The question was which of 12 crystals of four elements has a transverse speed of sound of 4.07 km/s, within 0.08 km/s. The transverse speed of sound was calculated with PBEsol in Quantum ESPRESSO, for one candidate at a time. Listed below is the volume per atom of each candidate, taken from earlier calculations.

\begin{tabular}{lr}
\hline
candidate & volume per atom (Å³) \\
\hline
SrCaCu4Si4 (Cmmm) & 16.26 \\
ScGaIn2N4 (R-3m) & 11.40 \\
MgZnAl4O8 (F-43m) & 9.51 \\
Na2Mg2CS (P4mm) & 17.95 \\
Hf3TiNi4Si4 (P-43m) & 15.34 \\
HfSi4GeN8 (F-43m) & 9.40 \\
Sr2MgSO6 (Fm-3m) & 10.59 \\
Sc2AlInN4 (P2/m) & 10.85 \\
YAl2GaN4 (P-42m) & 12.39 \\
BaGaSnH (P3m1) & 23.25 \\
SrCaPd4P4 (Cmmm) & 16.74 \\
LiMgAlF6 (P312) & 9.91 \\
\hline
\end{tabular}

The candidates were chosen with the help of earlier results for crystals of four elements, in which a larger volume per atom mostly goes together with a lower transverse speed of sound.

1. First, MgZnAl4O8 was calculated, with a result of 4.97 km/s.
2. To bring the result down, Hf3TiNi4Si4 was taken next, as its volume per atom of 15.34 Å³ is larger. It gave 3.35 km/s.
3. A straight line through the last two results puts the target at a volume per atom of about 12.75 Å³. Of the candidates left, YAl2GaN4 comes nearest (12.39 Å³), and it gave 3.61 km/s.
4. Too low, so the search moved to a smaller volume per atom, choosing LiMgAlF6 at 9.91 Å³. It gave 4.11 km/s.

The tolerance is met, so this is the crystal that was being looked for.